Using GPAW with WC, we searched for the pressure that brought the band gap of ZrTiSn2O6 (P4/mmm) to 1.11 eV, within a tolerance of 0.01 eV. Prior to these calculations, the structures were relaxed with PBEsol. Only the settings 0, 4, 8 and 12 GPa were available for the calculations.

At 0 GPa, the initial run resulted in 1.14 eV.

With the first result too high at an end of the available range, all remaining candidates lay on a single side. 4 GPa was tried next and gave 1.11 eV. This value fell within the tolerance, so the search was concluded after two runs.